### Target elastic constant C12 among crystals of three elements

The search covers 11 crystals of three elements, with a target elastic constant C12 of 43.6 GPa and a tolerance of 4.0 GPa. The elastic constant C12 of one candidate at a time is calculated with PET-OMAD-S in UPET. Previously calculated values of volume per atom are as follows.

| candidate | volume per atom (Å³) |
|---|---|
| Li2AlPb (P4/mmm) | 18.401 |
| LaRu2As2 (I4/mmm) | 18.308 |
| RbGeI3 (cubic perovskite) | 39.236 |
| LiAl2Ru (Heusler) | 13.309 |
| MgZnPd2 (Heusler) | 14.470 |
| Mg2BrCl3 (P-6m2) | 26.424 |
| MgTiSe3 (R-3) | 21.644 |
| Na3SbS3 (R3c) | 22.475 |
| CdHgS2 (P6_3mc) | 25.019 |
| Na2LiPb (F-43m) | 24.790 |
| AlIn3P4 (P3m1) | 24.105 |

As a guide, earlier data on crystals of three elements show that the elastic constant C12 is mostly lower for those whose volume per atom is larger.

The search starts with Na2LiPb, which gives 16.6 GPa. With the result too low, the search turns to a smaller volume per atom. MgTiSe3, with 21.644 Å³, gives 44.9 GPa. This lies inside the tolerance, which identifies this crystal as the one sought.